### BN (zinc blende): finding the share of N replaced by As that gives a wanted shear modulus

The question is which share of N replaced by As gives BN (zinc blende) a shear modulus of 397 GPa, within 10 GPa. It was answered by calculations with LDA in VASP 6.6.1. Bear in mind that we can only look at 0, 25, 50, 75 and 100 %, since those are the settings for which runs can be done here.

The search begins at 100 %, which gives 132 GPa. The first run sat at one end of the available settings and its value came out too low. That leaves only the settings on one side, so the next run uses 75 %, which gives 154 GPa. The change went the right way but too little. Pushing on to 25 % gives 247 GPa. That moved toward the target without reaching it. Going further, to 0 %, gives 402 GPa. The search is finished: the result lies within the tolerance, reached in four runs. Interpolation between the runs gives about 0.8 % as the setting for exactly 397 GPa.

All runs mentioned so far are collected in the following table, in the order they were carried out.

```
share replaced (%)  shear modulus (GPa)
100                                 132
75                                  154
25                                  247
0                                   402
```